Among 8 crystals of space group C2/c, one with a band gap of 3.7 eV, within 0.1 eV, is sought. Candidates are calculated one at a time with PBE in CP2K. Relaxation of the structures was done separately, with PBEsol. Known values of mean atomic mass for the candidates:

| candidate | mean atomic mass (u) |
|---|---|
| LiVO3 | 21.2 |
| MgH2SeO5 | 20.6 |
| Pb2TeO5 | 77.7 |
| Nb2O5 | 38.0 |
| KFeS2 | 39.8 |
| KFeTe2 | 87.5 |
| HfMo2O8 | 45.3 |
| LaTaO4 | 64.0 |

Among crystals of space group C2/c, a higher mean atomic mass mostly goes with lower values of band gap, according to earlier results. The search uses this. Calculated first, HfMo2O8 gives 2.9 eV. Too low. Moving to a lower mean atomic mass, the next candidate is Nb2O5 (38.0 u), which yields 2.6 eV. Nb2O5 does not follow the rule of thumb: its result is further from the target. Other factors besides the mean atomic mass play a part, and the search continues. To bring the value up, I chose MgH2SeO5, with a lower mean atomic mass of 20.6 u, and it gave 3.7 eV. The search therefore ends here with the crystal sought.